A survey of crystals that contain aluminium in search of a wanted mean nearest-neighbour distance

Which of 13 crystals that contain aluminium has a mean nearest-neighbour distance of 1.9500 Å, within 0.0300 Å? We answer this by calculating candidates one by one with HISS in the unnamed code.

The mean atomic mass of each candidate is already known and is listed below.

| candidate | structure | mean atomic mass (u) |
|---|---|---|
| Sc3AlN4 | Amm2 | 27.2 |
| TiAlCu2 | P4/mmm | 50.5 |
| AlN | P4_2/mnm | 20.5 |
| AlNi2Ge | P4/mmm | 54.2 |
| Al2Ru | Fddd | 51.7 |
| Al2Ga4As3P3 | P3m1 | 54.2 |
| AlGaIn2Se4 | I-42m | 80.3 |
| Zn2AlAuTe4 | I-42m | 108.1 |
| Ba3AlO5 | I4/mcm | 57.7 |
| Sc2Al4FeGe2 | I4/mmm | 44.3 |
| ScAlN2 | Cmmm | 25.0 |
| Ti2TaNbAl4 | I4/mmm | 59.7 |
| AlB3As2P2 | Fmm2 | 33.9 |

Earlier results help here. Among crystals that contain aluminium, those whose mean atomic mass is higher mostly have a mean nearest-neighbour distance that is larger, and this guides the choice.

For AlNi2Ge, the first candidate, the result is 2.4770 Å. This is too high, so we turn to a crystal with a lower mean atomic mass: AlN, with 20.5 u. It gives 1.8534 Å. Following a straight line through the previous two results leads to a mean atomic mass of about 25.7 u, so the next candidate is ScAlN2, at 25.0 u. It gives 1.9295 Å. The result agrees with 1.9500 Å within the tolerance, so this is the crystal that was sought.